We look for the biaxial strain in the (001) plane at which the volume per atom of CdHg2Te3 (Imm2) reaches 33.912 Å³, within 0.050 Å³, and answer this with PBEsol calculations in VASP. We restrict the search to -2.4, -1.2, 0, +1.2 and +2.4 %, since the setup allows runs at these settings only.

The first run, at 0 %, gives 34.480 Å³. The current value is too high, and stretching a crystal usually gives it more volume. The next run therefore uses −2.4 % and returns 33.927 Å³. That meets the tolerance, and the search for 33.912 Å³ ends here.